Which of 9 crystals that contain tin has a formation energy of −1.902 eV/atom, to within 0.080 eV/atom? To answer this, candidates are calculated one after another with PBEsol in Quantum ESPRESSO 7.5. The candidates and their volume per atom, as known from earlier calculations, are given in the table below.

```
candidate	structure	volume per atom (Å³)
Ni3Cu3Sn2	Amm2	13.0
CaCdCu4Sn2S8	P-42m	21.2
SnC	wurtzite	15.9
SiGe2SnO8	P1	17.1
SnPb	Pmma	37.9
SiSn	wurtzite	26.9
SiGeSn2O8	Imm2	10.4
TiZn2SnO6	R3	10.9
Zn4SiGe2SnN8	P1	11.5
```

For crystals that contain tin, earlier results indicate that the formation energy is mostly higher where the volume per atom is larger. This trend is used to choose the next candidate.

1. The first calculation, for Ni3Cu3Sn2, gives −0.111 eV/atom.
2. Since the result is too high, the search moves to a smaller volume per atom. The candidate SiGeSn2O8, whose volume per atom is 10.4 Å³, gives −1.928 eV/atom.

It is thus the crystal that was sought, and the search ends here.